Finding the biaxial strain in the (10-10) plane at which Al2GaSb2As (P3m1) reaches a given volume per atom

At which biaxial strain in the (10-10) plane does Al2GaSb2As (P3m1) have a volume per atom of 27.10 Å³, within 0.05 Å³? The calculations below, done with PET-OMAD-S in UPET, answer this. Runs are possible only at 0, +1, +2 and +3 %.

Run one, at +3 %: 27.84 Å³.

The value so far is too high. Since stretching a crystal usually gives it more volume, the next run was +1 %, which gave 27.12 Å³.

This meets the target of 27.10 Å³ within the tolerance, and the search stops after two runs.